Finding the biaxial strain in the (110) plane at which AlCu (P4/mmm) reaches a target in-plane stress

In this section I look for the biaxial strain in the (110) plane that brings the in-plane stress of AlCu (P4/mmm) to -2.330 GPa, within 0.500 GPa, with calculations done in VASP at the PBE level. Only the settings -2, -1, +1 and +2 % were available for the runs.

At +1 %, the first calculation gives 2.192 GPa. Physics gives a clear hint here: more stretching needs more tensile stress. With the value too high, the next setting to try was -2 %, and it produced -5.399 GPa. The last two runs give a straight line that meets the target at roughly -0.8 %, and the run at the closest available setting, -1 %, gives -2.585 GPa. That is within the tolerance, so this run concluded the search.